Setting the mean nearest-neighbour distance of Rb3Au3Sb2 (R-3m) by strain along [0001] under uniaxial stress

For Rb3Au3Sb2 (R-3m), the strain along [0001] under uniaxial stress is varied until the mean nearest-neighbour distance lies within 0.002 Å of 3.074 Å. The mean nearest-neighbour distance at each setting is calculated with PBE in VASP. Runs are available only at -2.25, -1.5, -0.75 and 0 %.

At 0 %, the starting point, the result is 3.094 Å. The result so far is too high. Since stretching a crystal usually moves its atoms apart, the next run uses -1.5 %, which gives 3.070 Å. With the target bracketed by -1.5 % and 0 %, the setting -0.75 % between them comes next. It yields 3.082 Å. The search ends without a match. Results for -1.5 % and -0.75 %, adjacent settings, lie on either side of 3.074 Å, both outside the tolerance. The nearest is -1.5 % at 3.070 Å. Interpolating linearly gives about -1.25 %.